Candidates from 11 crystals that contain fluorine are calculated one by one with WC in Elk 10.4.9 until one has a minimum direct gap of 6.7 eV within 0.2 eV. The calculations use structures previously relaxed with PBEsol. Known values of mean atomic mass for the candidates are given below.

\begin{tabular}{lr}
\hline
candidate & mean atomic mass (u) \\
\hline
CsSrF3 (cubic perovskite) & 56 \\
BaNaF3 (cubic perovskite) & 43 \\
CsHgF3 (cubic perovskite) & 78 \\
KCaF3 (cubic perovskite) & 27 \\
Li3OF (Pm-3m) & 11 \\
CsCdF3 (cubic perovskite) & 60 \\
ScF3 (ReO3 type) & 25 \\
RbF (rock salt) & 52 \\
KCdF3 (cubic perovskite) & 42 \\
HgF2 (fluorite) & 80 \\
CdF2 (fluorite) & 50 \\
\hline
\end{tabular}

The choice uses the trend found earlier for crystals that contain fluorine: a higher mean atomic mass mostly comes with a smaller minimum direct gap. CsHgF3 comes first and gives 2.6 eV. The value falls short of the target, so KCaF3, with a lower mean atomic mass of 27 u, comes next and gives 6.5 eV. The target is met by KCaF3, at 6.5 eV, after two runs.